This section records a search among 10 crystals of space group P-43m that contain selenium for one with a density of 4.518 g/cm³, within 0.200 g/cm³. Each candidate was calculated in turn with PET-OMAD-S in UPET 0.3.1.

For all candidates, the mean atomic mass was known beforehand. It is listed here.

```
candidate  mean atomic mass (u)
Na2Cd3Se4                    78
NbAg3Se4                     92
Cd3HgSe4                    107
KNa7Se4                      43
Mg3BeSe4                     50
NbAu3Se4                    125
Cd4SeS3                      78
Zn4SeS3                      55
Hg4SeS3                     122
Hg3PbSe4                    141
```

I relied on a trend seen in earlier results for crystals of space group P-43m that contain selenium: where the mean atomic mass is higher, the density is mostly higher as well. The first candidate is Hg3PbSe4, and its density comes out as 7.503 g/cm³. That is too high, so I turned next to a crystal with a lower mean atomic mass: Na2Cd3Se4, whose mean atomic mass is 78 u. It gives 4.646 g/cm³. So this is the crystal that the search was meant to find, reached after two runs.